## Biaxial strain in the (001) plane needed for the target strain normal to the plane of MgZnCd3Te5 (Cm)

We look for the biaxial strain in the (001) plane at which MgZnCd3Te5 (Cm) has a strain normal to the plane of -2.2 %, within 0.2 %. All runs use PBEsol in VASP 6.6.1. Only the settings -2, -1, +1 and +2 % are available for runs.

The first result, at -1 %, is 1.1 %. So far the result is too high, and a crystal that is stretched in a plane usually gets thinner across it. The search therefore moves to +1 %, giving -1.1 %.

A straight line through the last two results meets the target at about +2.0 %, so we run at the nearest available setting, +2 %, and get -2.3 %. This is within tolerance of the target, so the search ends.